Finding the share of P replaced by As that gives TaP (I4_1md) a chosen mean nearest-neighbour distance

This section looks for the share of P replaced by As at which the mean nearest-neighbour distance of TaP (I4_1md) comes to 2.594 Å (to within 0.004 Å). The calculations use PBEsol in VASP. A run may be requested at 0, 25, 50, 75 and 100 %, but not at any other setting.

The search starts at 0 %. The result there is 2.510 Å.

With the first run already at an end of the range and its value too low, there was just one direction left to go. Moving that way to 50 % gave 2.538 Å.

The last step went the right way but not far enough, so the next run is at 75 %, further on. It gives 2.560 Å.

The last step helped but did not reach the target. The next run, further along at 100 %, gives 2.596 Å.

This is within the tolerance of the target, and the search is complete.